**Control of the volume per atom of BaSrTi2O6 (P4/mmm) by strain along [100] under uniaxial stress**

We determine, with rigid-ion Morse in LAMMPS, the strain along [100] under uniaxial stress at which BaSrTi2O6 (P4/mmm) attains a volume per atom of 12.596 Å³ to within 0.010 Å³. The accessible settings are restricted to -2.4, -1.2, 0, +1.2 and +2.4 %.

We begin at 0 % and obtain 12.449 Å³.

The result so far is too low. Given that stretching a crystal usually gives it more volume, +1.2 % is run next and yields 12.524 Å³.

The last two results, joined by a straight line, meet the target near +2.4 %. At +2.4 %, the closest available setting, the value is 12.601 Å³.

This is within tolerance, and the search ends.

All runs described above are listed below in the order performed.

```
strain (%),volume per atom (Å³)
0,12.449
1.2,12.524
2.4,12.601
```